This section seeks the share of Be replaced by Mg that brings the density of BeO (wurtzite) to 2.799 g/cm³, within 0.010 g/cm³. The calculations are done with PBE in Quantum ESPRESSO. Within this work, runs are possible at 0, 25, 50, 75 and 100 % and at no other settings.

A first run is made at 50 % and gives 2.867 g/cm³. This is too high, and a single run does not show which way to go, so a second run is made at 75 %. It gives 2.796 g/cm³. The tolerance is satisfied at this point, which concludes the search.